### Finding the right thickness of a film with (110) faces for a target mean nearest-neighbour distance of ZnO (zinc blende)

At what thickness of a film with (110) faces is the mean nearest-neighbour distance of ZnO (zinc blende) equal to 1.8897 Å, within 0.0020 Å? We settle this with PBEsol calculations in VASP 6.6.1. In this set of calculations, runs are possible at 4.8, 6.4, 8.1 and 9.7 Å and nowhere in between.

At 8.1 Å, the first result is 1.9199 Å. The value is too high, and one run alone does not show the direction, so we add a run at 9.7 Å. Result: 1.9246 Å. Wrong direction. Going to the other side, at 4.8 Å, we get 1.8896 Å. This lands close enough to 1.8897 Å, and we stop.

The following table gathers the runs discussed above and keeps the order in which they were run.

| thickness (Å) | mean nearest-neighbour distance (Å) |
|---|---|
| 8.1 | 1.9199 |
| 9.7 | 1.9246 |
| 4.8 | 1.8896 |